## Selecting from crystals of space group P3m1 by minimum direct gap

Our target is a minimum direct gap of 3.4 eV, with a tolerance of 0.1 eV. The candidates are 9 crystals of space group P3m1. We compute their minimum direct gaps one by one with SCAN in GPAW. The geometries used here come from an earlier relaxation with r2SCAN. The mean atomic mass of each candidate is already known. It is listed below.

\begin{tabular}{lr}
\hline
candidate & mean atomic mass (u) \\
\hline
ScGaN2 & 35.67 \\
Ga2InBN4 & 40.14 \\
HfSi2C3 & 45.12 \\
HgPb3S4 & 118.80 \\
GaSiCN & 30.96 \\
Al2GaAsP2 & 43.43 \\
HfSiC2 & 57.65 \\
Al2Ga3InP6 & 46.98 \\
Cd2HgSe3 & 110.39 \\
\hline
\end{tabular}

Earlier results give us a guide for crystals of space group P3m1. In them, the mean atomic mass and the minimum direct gap mostly move in opposite directions. So a higher mean atomic mass points to a smaller minimum direct gap.

The search begins with Al2Ga3InP6, which gives 1.6 eV. That value is too low. A lower mean atomic mass should help, so we try GaSiCN (30.96 u). The result is 3.4 eV. The tolerance is met. We have found the crystal after two runs.